We want to find the strain along [111] under uniaxial stress at which AlRu (CsCl type) has a density of 7.80 g/cm³, give or take 0.01 g/cm³. To get there, we run PBE in SIESTA. The runs are limited to -1, 0, +1 and +2 %, with nothing in between.

Our first run is at −1 %, and it comes out at 7.84 g/cm³. So far the result is too high. The physics helps here: stretching a crystal usually lowers its density. Following that, we pick 0 %, which comes out at 7.80 g/cm³. That's within the tolerance of the target, so we can stop here.